# Finding the biaxial strain in the (001) plane that gives VMnPN (Cc) a wanted volume per atom

We want the volume per atom of VMnPN (Cc) to come to 10.707 Å³, within 0.020 Å³, by changing the biaxial strain in the (001) plane. Calculations with LDA in SIESTA show when it does. Keep in mind that runs can be done at -1.6, -0.8, 0, +0.8 and +1.6 % and nowhere in between.

We start at 0 % and get 10.544 Å³. Because stretching a crystal usually gives it more volume, a value that is too low points to +0.8 %. That run gives 10.631 Å³.

From the last two runs, a linear estimate puts the target at about +1.50 %. At +1.6 %, the nearest available setting, the result is 10.712 Å³. That is close enough to 10.707 Å³, so we stop.